The task was to find which of 10 crystals of three elements had a band gap of 1.331 eV, within 0.050 eV. The band gap was calculated with PW91 in SIESTA 5.4.2 for one candidate at a time. The atomic positions and cell shapes came from an earlier relaxation with PBEsol. For all candidates, the mean atomic mass was already available, as shown in the table.

| candidate | mean atomic mass (u) |
|---|---|
| ScBiO3 (P4mm) | 60.39 |
| Fe2Co3Ni3 (R-3m) | 58.07 |
| Ca4ZnO5 (R-3m) | 30.57 |
| NiPdGe2 (Pmc2_1) | 77.59 |
| WSiC2 (P3m1) | 58.99 |
| GeSiC2 (P3m1) | 31.18 |
| MnWC2 (Amm2) | 65.70 |
| Ca3AsN (Pnma) | 41.83 |
| HfTiGe2 (Cmmm) | 92.90 |
| Si4SnC5 (R3m) | 29.11 |

For crystals of three elements, earlier results had shown that a higher mean atomic mass mostly went with a smaller band gap. The next candidate was chosen with this in mind.

The first calculation was for Ca4ZnO5, and the result was 3.465 eV.

Since the result was above the target, I moved to a higher mean atomic mass and took NiPdGe2 (77.59 u). This gave 0.000 eV.

The last two results, joined by a straight line, pointed to a mean atomic mass of about 59.53 u. The next candidate was therefore WSiC2, with 58.99 u, and it gave 0.000 eV.

The value was too low. The next candidate therefore had a lower mean atomic mass: GeSiC2, with 31.18 u, which gave 1.347 eV.

This crystal was therefore the one sought, found after four runs.